## Crystals of space group P3m1 that contain silver: looking for a chosen basal-plane product of resistivity and mean free path

The question now is which of 12 crystals of space group P3m1 that contain silver has a basal-plane product of resistivity and mean free path of 8.087 ×10⁻¹⁶ Ω m², to within 0.200 ×10⁻¹⁶ Ω m². I calculate the basal-plane product of resistivity and mean free path with PBEsol in VASP, one candidate at a time.

From earlier calculations I already know the Fermi velocity of each candidate:

```
candidate  mean Fermi velocity (×10⁵ m/s)
AlCuAgIr                             6.66
Cu2AgIr                              4.93
CuAgRhIr                             3.85
AgPt2Ru                              3.24
CuAgIrRu                             4.66
CuAgPdBi                             7.56
CoAg                                 4.65
Cu2AgRu                              4.24
TiCuAg                               3.37
AgPdSnSb                             8.55
AlCuAg2                              8.63
AlCoAg2                              3.89
```

For crystals of space group P3m1 that contain silver, I know from earlier results that the basal-plane product of resistivity and mean free path mostly rises with the Fermi velocity. Where I need a larger basal-plane product of resistivity and mean free path, I pick a candidate whose Fermi velocity is higher.

I start with AlCoAg2, whose basal-plane product of resistivity and mean free path comes out at 9.771 ×10⁻¹⁶ Ω m².

Since the value lies above the target, I choose a crystal with a lower Fermi velocity. This is AgPt2Ru (3.24 ×10⁵ m/s), which gives 6.399 ×10⁻¹⁶ Ω m².

Drawing a straight line through the two latest points, I expect the target at a Fermi velocity of about 3.57 ×10⁵ m/s. I take TiCuAg, at 3.37 ×10⁵ m/s, the nearest one left, and obtain 8.151 ×10⁻¹⁶ Ω m².

That meets the target 8.087 ×10⁻¹⁶ Ω m² within the tolerance, so the search ends with this crystal.